We want to find the biaxial strain in the (0001) plane that brings the minimum direct gap of NaNbO3 (R3m) to 3.487 eV, within 0.008 eV. The minimum direct gap is calculated with PBE, using Quantum ESPRESSO. Calculations can be run only at the following settings: 0, +0.8, +1.6 and +2.4 %.

Starting at 0 %, the calculation gives 3.429 eV. The starting setting sat at the edge of what is available, and the value it produced is too low. That leaves only settings on one side. Running +0.8 % next gives 3.470 eV. That step was in the right direction but too short. We go further, to +2.4 %, which gives 3.557 eV. The results at +0.8 % and +2.4 % bracket the target. A run at +1.6 %, between them, gives 3.510 eV. Since +0.8 % and +1.6 % are adjacent settings and their results enclose 3.487 eV without meeting the tolerance, no setting satisfies the search. The nearest result, 3.470 eV, belongs to +0.8 %. Linear interpolation between the two results suggests about +1.14 % for 3.487 eV.